This example searches among 16 crystals that contain aluminium. The goal is a density of 3.9 g/cm³, within 0.3 g/cm³. Each run calculates one candidate with PBEsol in SIESTA. For every candidate we already know the mean atomic mass. The table gives it.

| candidate | structure | mean atomic mass (u) |
|---|---|---|
| AlIn4Sb3N2 | R3m | 88.0 |
| Al2NiPt | Heusler | 76.9 |
| TaAlPb2O6 | P4/mmm | 71.8 |
| Al5InSb4As2 | P3m1 | 73.9 |
| LuAlGa2O6 | R3 | 43.7 |
| Al5Sb2As3 | R3m | 60.3 |
| AlGaAu2O4 | R-3m | 69.3 |
| TiAl | WC type | 37.4 |
| KAlO2 | Fd-3m | 24.5 |
| Al2Ni6BiSb | Pmm2 | 73.7 |
| Nb4Zn3Al6Si3 | Pmm2 | 50.9 |
| Mg5ZnAl2 | Amm2 | 30.1 |
| AlGa3Sb3N | Pmm2 | 76.9 |
| LuAlO3 | P2_1/m | 50.0 |
| LiZnAl | P4mm | 33.1 |
| TiAl3 | I4/mmm | 32.2 |

Earlier results for crystals that contain aluminium show that those with a higher mean atomic mass mostly have a higher density. We use this to choose the next candidate.

1. First we calculate LiZnAl. This gives 3.4 g/cm³.
2. The result lies below the target. So we turn to LuAlGa2O6, which has a higher mean atomic mass of 43.7 u. Its value is 7.0 g/cm³.
3. The value is above the target. The next candidate should have a lower mean atomic mass. We take TiAl, whose mean atomic mass is 37.4 u. The result is 3.8 g/cm³.

This is the crystal sought. We found it after three runs.